# Finding the share of Sb replaced by Nb that gives Sb2O5 (Cmcm) a chosen mean nearest-neighbour distance

Calculations with SevenNet-0 in SevenNet seek the share of Sb replaced by Nb at which the mean nearest-neighbour distance of Sb2O5 (Cmcm) equals 1.9245 Å, within 0.0040 Å. Runs can be made at 0, 25, 50 and 75 % only.

The first run, at 50 %, gives 1.9572 Å.

This is too high. One run does not show which way to go. A second run is made at 0 %. It gives 2.0009 Å.

The last two runs define a straight line. It meets the target at about 87 %. The next run is at 75 %, the nearest setting. The result is 1.9238 Å.

This is close enough to the target. The search took three runs in all.